At which pressure does the electronic permittivity of GaPO4 (P3_121) reach 3.021, within 0.020? Calculations with LDA in VASP answer this. Calculations can be done for 0, 4, 8 and 16 GPa and for no other setting.

First run: at 0 GPa, the value is 2.781. The first run at an extreme setting gave a value that was too low. This leaves settings on one side only. We therefore try 4 GPa. The result is 2.921. A straight line through the last two runs reaches the target at about 6.9 GPa. The nearest available setting is 8 GPa. It gives 3.033. This falls within the tolerance of the target value, 3.021. The search ends after three runs.

The table gives each run in the sequence in which it was done.

```
pressure (GPa)  electronic relative permittivity
0                                          2.781
4                                          2.921
8                                          3.033
```